Which strain along [1-100] under uniaxial stress brings the density of Re (hcp) to 20.880 g/cm³, within 0.010 g/cm³? The answer is sought with PBE in GPAW. Calculations are available only at the following settings: -1.6, -0.8, 0, +0.8 and +1.6 %.

Starting at 0 %, the run gives 20.735 g/cm³. The value so far is too low. Since stretching a crystal usually lowers its density, the next run moves to -1.6 %, which gives 20.878 g/cm³. This lies within the tolerance of the target, so the search ends after two runs.